**Volume per atom required for a given pressure of Os (diamond)**

The aim is to find the volume per atom at which the pressure of Os (diamond) reaches 3 GPa, within 2 GPa. This is determined with BLYP calculations in the unnamed plane-wave code. Runs are available at 21.432, 22.323, 24.11 and 25.003 Å³ and at no intermediate or further settings.

Starting at 22.323 Å³, the calculated value is 0 GPa. Because a smaller volume means a higher pressure, a value that is too low indicates which side to search. The next setting was 21.432 Å³, and the result was 8 GPa. The results for the neighbouring settings 21.432 Å³ and 22.323 Å³ enclose 3 GPa, but both miss it by more than the tolerance. The search therefore finds no suitable setting. The closest value is 0 GPa for 22.323 Å³, and a straight line between the two results gives about 21.99 Å³.